Aim: find the share of Si replaced by Al at which TiSi2 (Cmcm) has a lattice parameter b of 3.56 Å (tolerance 0.01 Å). Method: r2SCAN, run in the unnamed code. Possible settings for the runs: 0, 37.5, 50, 75 and 100 % only.

At 50 % the result is 3.69 Å.

That is above the target. With only one point the direction is unclear, so a second run at 75 %, giving 3.72 Å.

Reversed direction after a step the wrong way. The run at 37.5 % gives 3.68 Å.

Not there yet, though the trend is right. The run at 0 % gives 3.56 Å.

This is close enough to 3.56 Å, so the search ends here, after four runs.